For Mn3Fe13 (P4/mmm), we look for the biaxial strain in the (001) plane that brings the density to 8.54 g/cm³, allowing a tolerance of 0.01 g/cm³. Each run is a calculation with PBEsol in VASP 6.6.1. We should keep in mind that runs can only be made at the following settings: -1.5, -0.75, 0, +0.75 and +1.5 %.

At 0 %, the starting point, the result is 8.60 g/cm³.

The value so far is too high. Since stretching a crystal usually lowers its density, the next setting should lie on the side this indicates, and so we take +0.75 %, which gives 8.54 g/cm³.

This is within the tolerance, and the search is complete after two runs.